At what pressure is the volume per atom of NaMnPO4 (Pnma) equal to 11.017 Å³, within 0.050 Å³? We settle this with PBEsol calculations in the unnamed plane-wave code. Only the settings 0, 3, 6, 9 and 12 GPa can actually be computed here.

We start at 0 GPa and get 11.784 Å³. We are too high at the moment. Recall that pressure lowers the volume per atom. Following that, we try 3 GPa next, which gives 11.423 Å³. Drawing a straight line through the last two results, we expect the target at about 6.4 GPa. At 6 GPa, the nearest setting we can use, the result is 11.115 Å³. Closer, but short of the target, so the next run is at 12 GPa, a bit further. Result: 10.604 Å³. The runs at 6 GPa and 12 GPa fall on either side of the target. A run at 9 GPa, in between, gives 10.845 Å³. The target of 11.017 Å³ lies between the results for 6 GPa and 9 GPa, but neither is within the tolerance. The closest is 6 GPa, with 11.115 Å³. A straight line between the two results would reach the target at about 7.1 GPa.